We now seek, among 9 crystals of space group P4mm that contain lead, a crystal with a density of 11.84 g/cm³, allowing 0.10 g/cm³. The density is obtained with MACE-MPA-0 in MACE for one candidate after another.

What we know in advance is the mean atomic mass of each candidate, shown in the table below.

| candidate | mean atomic mass (u) |
|---|---|
| SrTiRuPbO6 | 53.98 |
| ZrNb2Pb3O9 | 69.51 |
| TiNbPb2O6 | 65.12 |
| CaNb2PbO6 | 52.91 |
| HfNbPb2O6 | 78.18 |
| ZrNbPb2O6 | 69.45 |
| ZrHfPb2O6 | 78.01 |
| Ti2SnPbO6 | 51.76 |
| ZnPdRuPb | 120.02 |

Within crystals of space group P4mm that contain lead, earlier results show a higher mean atomic mass mostly paired with a higher density, and this is what guides the choice here.

Starting with SrTiRuPbO6, we find a density of 7.13 g/cm³.

The value falls short, so we pick ZnPdRuPb, whose mean atomic mass is higher at 120.02 u. It yields 11.79 g/cm³.

This crystal is therefore the one we were looking for.